The task is to find, among 16 films that contain gallium, a crystal with an ionisation energy of 5.765 eV, within 0.090 eV. Candidates are calculated one after another with PBE in CP2K. The geometries entering these calculations come from an earlier relaxation with PBEsol.

For each candidate, the band gap has already been calculated. These values are collected in the following table.

<table>
<tr><th>candidate</th><th>crystal structure</th><th>film</th><th>band gap (eV)</th></tr>
<tr><td>GaAl3N4(010)</td><td>Cm</td><td>4.7 Å</td><td>1.887</td></tr>
<tr><td>MgScGaO4(11-20)</td><td>R3m</td><td>4.9 Å</td><td>3.065</td></tr>
<tr><td>AlGaInAs3(010)</td><td>Imm2</td><td>4.1 Å</td><td>1.403</td></tr>
<tr><td>AlGaAsN(11-20)</td><td>P3m1</td><td>5.4 Å</td><td>0.533</td></tr>
<tr><td>Ga2O3(0001)</td><td>–</td><td>9 Å, Ga at the surface</td><td>2.878</td></tr>
<tr><td>AlGa2In2As5(100)</td><td>Imm2</td><td>8.2 Å</td><td>0.961</td></tr>
<tr><td>AlGaIn2O6(11-20)</td><td>R-3</td><td>7.9 Å</td><td>1.383</td></tr>
<tr><td>Al2GaInP4(11-20)</td><td>R3m</td><td>9.8 Å</td><td>1.044</td></tr>
<tr><td>Al3Ga2Sb5(100)</td><td>C2</td><td>14.5 Å</td><td>0.388</td></tr>
<tr><td>AlGaPN(11-20)</td><td>P3m1</td><td>3.5 Å</td><td>2.506</td></tr>
<tr><td>AlGa2N3(010)</td><td>Imm2</td><td>4.7 Å</td><td>1.302</td></tr>
<tr><td>ScAlGaN3(11-20)</td><td>P3m1</td><td>6.4 Å</td><td>1.947</td></tr>
<tr><td>AlGaIn3As5(010)</td><td>Cm</td><td>8.4 Å</td><td>1.050</td></tr>
<tr><td>GaAlAs2(11-20)</td><td>P3m1</td><td>4.0 Å</td><td>1.897</td></tr>
<tr><td>GaPO4(100)</td><td>I-4</td><td>9.9 Å</td><td>3.287</td></tr>
<tr><td>Ga2AsN(010)</td><td>Cm</td><td>5.3 Å</td><td>1.200</td></tr>
</table>

The choice is guided by earlier results for films that contain gallium, which show that those with a larger band gap mostly have a higher ionisation energy.

The search opens with AlGa2N3(010). Its ionisation energy is 5.314 eV. Since the value lies below the target, GaAlAs2(11-20) follows, with its larger band gap of 1.897 eV. It yields 5.664 eV. From the last two results, a linear estimate places the target near a band gap of 2.069 eV. ScAlGaN3(11-20), with 1.947 eV, is the nearest candidate left and gives 4.628 eV. For ScAlGaN3(11-20), the value moved away from the target, contrary to the rule of thumb. Evidently the band gap does not decide the outcome alone, and the search goes on. Since the value lies below the target, Ga2O3(0001) follows, with its larger band gap of 2.878 eV. It yields 6.985 eV. A straight line through the last two results puts the target at a band gap of about 2.396 eV. Of the remaining candidates, AlGaPN(11-20) comes nearest (2.506 eV), and it gives 5.716 eV. Since this is within the tolerance, this crystal is the one that was looked for.